# Adjusting share of Hf replaced by Zr in HfS2 (CdI2 type) until the lattice parameter c matches the target

Using r2SCAN+D3(BJ) in VASP, I vary the share of Hf replaced by Zr until the lattice parameter c of HfS2 (CdI2 type) is 5.8479 Å to within 0.0010 Å. The settings open to me are 0, 33.3, 66.7 and 100 %, and nothing else.

Run 1 at 0 %: 5.8644 Å. My starting point was already at the end of the range, and the result there was too high. That leaves only one direction to go, so the next run was 66.7 %, which gave 5.8474 Å. That matches 5.8479 Å within tolerance. Done. Exactly 5.8479 Å would come at about 64.7 %, interpolating between runs.